The question here is simple: which pressure gives Li2MgSi2O6 (R-3) a minimum direct gap of 6.9 eV, to within 0.1 eV? We answer it step by step with PBE+D3 calculations in CP2K. These calculations start from crystal structures that had been relaxed with another method, namely PBE. Only the following settings are available for the runs: 0, 3, 6, 9 and 12 GPa.

Starting at 3 GPa, we obtain 4.1 eV.

Since the result is too low and one point tells us nothing about the direction, we add a run at 6 GPa. This gives 6.5 eV.

We are getting closer, but not yet there. Going further, to 9 GPa, gives 6.7 eV.

A straight line through the last two runs reaches the target at about 12.0 GPa. The nearest setting available is 12 GPa, which gives 6.9 eV.

This is near enough to 6.9 eV, so we stop after four runs.